For Mg2CdAg (Heusler), we seek the strain along [111] under uniaxial stress that brings the volume per atom to 19.336 Å³, allowing a deviation of 0.030 Å³. The values come from UPET calculations with PET-MAD-S 1.6. Calculations are available at -2, -1, 0, +1 and +2 % and at no other settings.

We begin at 0 %, where the calculation yields 19.058 Å³.

The value so far is too low. Since stretching a crystal usually gives it more volume, the next setting is +2 %, which gives 19.350 Å³. The target of 19.336 Å³ is thereby met within the tolerance, after two runs in all.